**Searching crystals of two elements for a target band gap**

Goal: find among 11 crystals of two elements one with a band gap of 2.7 eV within 0.1 eV. Candidates are calculated one after another using mBJ in VASP 6.6.1. The crystal structures were relaxed beforehand with r2SCAN+rVV10. Already available for all candidates: the mean atomic mass.

```
candidate,structure,mean atomic mass (u)
SnO,Cmce,67.35
SnSe,Cmcm,98.84
Sn3O4,P2_1/c,60.02
PbS,Cmcm,119.63
GeSe,Pnma,75.80
PbS,rock salt,119.63
Pb3O4,P2_1/c,97.94
CS2,rutile,25.38
MoO3,P2_1/m,35.99
ZnS,Cmcm,48.72
PbO,P4/nmm,111.60
```

Among crystals of two elements, a higher mean atomic mass mostly goes with a smaller band gap. This is known from earlier results. The search uses it to pick candidates.

The search starts with Pb3O4, which gives 2.5 eV. The result is below the target. GeSe has a lower mean atomic mass (75.80 u) and is tried next. It gives 1.2 eV. The result for GeSe moved away from the target, against the rule of thumb. The mean atomic mass is not all that counts. The search goes on. Since we are below the target, we look for a lower mean atomic mass. For CS2 it is 25.38 u, and the result is 3.5 eV. Linear estimate: mean atomic mass about 42.92 u. Closest left: ZnS, at 48.72 u. Value: 1.8 eV. Drawing a straight line through the last two results gives a mean atomic mass of about 36.36 u. MoO3, at 35.99 u, is the nearest candidate left. Its result is 2.7 eV. This crystal fits. The search is complete after five runs.